A crystal of specified surface energy from films that contain molybdenum

Among 13 films that contain molybdenum, one with a surface energy of 2.90 J/m², within 0.06 J/m², is sought. Candidates are calculated one at a time with PET-OMAD-S in UPET 0.3.1.

Earlier calculations provide the mean nearest-neighbour distance of every candidate, listed below.

| candidate | crystal structure | film | mean nearest-neighbour distance (Å) |
|---|---|---|---|
| HfMoN2(11-20) | P-6m2 | 6.0 Å | 2.09 |
| WMo(010) | Cmmm | 8.9 Å | 2.65 |
| Ta2WMoSi8(010) | Cmm2 | 12.0 Å | 2.56 |
| WMo2(001) | Cmcm | 8.9 Å | 2.64 |
| W2Mo(001) | Fmmm | 6.7 Å | 2.66 |
| Ti2VMoN2(100) | Imm2 | 4.0 Å | 1.97 |
| MoGe(001) | P2_13 | 7.4 Å | 2.51 |
| TaNbMo2(110) | Heusler | 9.0 Å | 2.70 |
| NbMo(100) | Cmmm | 8.1 Å | 2.67 |
| ZnMoO4(110) | P2/c | 10.8 Å | 1.83 |
| RuMo(11-20) | WC type | 6.9 Å | 2.58 |
| TiMo2(010) | Fmmm | 9.1 Å | 2.66 |
| W2MoSi5Ge(010) | Cm | 9.1 Å | 2.54 |

Among films that contain molybdenum, those with a larger mean nearest-neighbour distance have mostly had a higher surface energy in earlier results, and the choice of candidates follows this.

1. The search starts with WMo(010), whose surface energy comes out as 3.24 J/m².
2. Since the value is too high, the search moves to a smaller mean nearest-neighbour distance: MoGe(001) (2.51 Å), giving 1.98 J/m².
3. A linear estimate from the last two results places the target near a mean nearest-neighbour distance of 2.61 Å. The closest remaining candidate is RuMo(11-20), at 2.58 Å, giving 2.90 J/m².

This crystal meets the target 2.90 J/m² within the tolerance and ends the search after three runs.